Finding a crystal of the required band gap among crystals of space group Cm

We are looking for a crystal with a band gap of 3.144 eV, give or take 0.100 eV, among 13 crystals of space group Cm. Each candidate is calculated in turn with HSE06, using VASP 6.6.1. These runs used structures relaxed previously with r2SCAN.

The mean atomic mass of every candidate is already known and is listed below.

```
candidate       mean atomic mass (u)
Cu2SnS3                           57
Mg3Sc2Al3InO12                    26
Si3Ge3SnC                         54
GaIn5As5P                         87
CuAg2SeC3S2N3                     42
Ga2In4AsP5                        69
Au4As5P                          119
ZrHf4Ti3O4                        84
Si5Ge6Sn                          58
Ga8AsP7                           53
AlGaW2S8                          60
Al5Ga3Sb8                         82
AlGa3As2P2                        56
```

Among crystals of space group Cm, a higher mean atomic mass has mostly gone with a smaller band gap in earlier results. The search uses this as a guide.

1. The calculation for AlGa3As2P2, the first candidate, gives 1.929 eV.
2. As the result is below the target, the next candidate should have a lower mean atomic mass. CuAg2SeC3S2N3, at 42 u, comes out at 3.182 eV.

This crystal is the one sought, and the search ends.